The aim is to find which of 10 films with (10-10) faces has a surface energy of 0.526 J/m², within 0.090 J/m². The surface energy is calculated with SevenNet-l3i5 in SevenNet, one candidate at a time. The table below lists the mean nearest-neighbour distance of each candidate, taken from earlier calculations.

| candidate | crystal structure | film | mean nearest-neighbour distance (Å) |
|---|---|---|---|
| TiVC2(10-10) | R-3m | 3.5 Å | 2.028 |
| Ti3CN2(10-10) | P-3m1 | 5.2 Å | 1.943 |
| ZrHfC2(10-10) | R-3m | 3.8 Å | 2.205 |
| HgTe(10-10) | P3_121 | 6.8 Å | 2.733 |
| Zr2TiN3(10-10) | P-3m1 | 10.9 Å | 2.136 |
| Cu3AuSn4(10-10) | P-3m1 | 10.8 Å | 2.619 |
| CoNi(10-10) | R-3m | 5.6 Å | 2.402 |
| Ga5InAs6(10-10) | P31m | 12.1 Å | 2.474 |
| Hf2TaC3(10-10) | P-3m1 | 11.1 Å | 2.182 |
| HfTi2N3(10-10) | P-3m1 | 5.3 Å | 1.980 |

In earlier results for films with (10-10) faces, those with a larger mean nearest-neighbour distance mostly had a lower surface energy. The search relies on this trend when choosing candidates.

The search begins with TiVC2(10-10), and the calculation gives 2.591 J/m². The value exceeds the target. The next choice is Cu3AuSn4(10-10), which has a larger mean nearest-neighbour distance of 2.619 Å, and the calculation gives 0.531 J/m². Since this result is within the tolerance of the target value, the search among the candidates is complete.